**Screening crystals of space group Pmmm for a target net spin moment per atom**

Which of 9 crystals of space group Pmmm has a net spin moment per atom of 0.20 μB, within 0.05 μB? We calculate the net spin moment per atom one candidate at a time with PBE in VASP.

The candidates and their mean nearest-neighbour distance, as obtained in earlier calculations, are:

| candidate | mean nearest-neighbour distance (Å) |
|---|---|
| MnFePd5Pt | 2.742 |
| Mn6CoPt5 | 2.645 |
| Mn2HgGe | 2.688 |
| ZnFeNi2 | 2.517 |
| TiVO4 | 1.940 |
| SrMnSO | 2.315 |
| FeNi2Pt | 2.536 |
| MgMn2Al4Ni | 2.609 |
| SrCaTaVO6 | 2.142 |

Prior data on crystals of space group Pmmm link a larger mean nearest-neighbour distance with a larger net spin moment per atom in most cases. This relation directs the search. The search begins with ZnFeNi2. Its calculated net spin moment per atom is 0.90 μB. Too high: the next candidate needs a smaller mean nearest-neighbour distance. SrCaTaVO6, at 2.142 Å, yields 0.20 μB. No further candidates need to be examined, since this crystal meets the tolerance.